This section searches 11 crystals that contain cadmium for a band gap of 1.7 eV, with a tolerance of 0.1 eV. Each candidate is calculated in turn with PBE using GPAW. The mean atomic mass of each candidate is already known and is listed below.

| candidate | structure | mean atomic mass (u) |
|---|---|---|
| In2CdSe4 | I-4m2 | 93.99 |
| Zn3CdS4 | P3m1 | 54.60 |
| Cd2HgS3 | Imm2 | 86.93 |
| Ga2CdSe4 | spinel | 81.11 |
| Mg3CdS4 | P3m1 | 39.20 |
| Al2CdSe4 | spinel | 68.89 |
| Zn5CdS6 | Cm | 52.64 |
| CdCu2SnSe4 | I-42m | 84.26 |
| Zn4Be2Cd3Hg3S12 | Cm | 66.80 |
| MgZn4CdO6 | Cm | 41.19 |
| Be2CdHgTe4 | P3m1 | 105.18 |

Among crystals that contain cadmium, a higher mean atomic mass mostly goes with a smaller value of band gap, according to earlier results. The search makes use of this.

1. The first candidate is Ga2CdSe4, with a band gap of 0.0 eV.
2. The result lies below the target. The search therefore moves to Mg3CdS4, whose mean atomic mass is lower at 39.20 u, and obtains 2.2 eV.
3. From a linear estimate, the target corresponds to a mean atomic mass of about 48.73 u. The search continues with Zn5CdS6, whose mean atomic mass of 52.64 u is nearest, and obtains 1.8 eV.

The crystal therefore meets the requirement, and no further candidate is examined.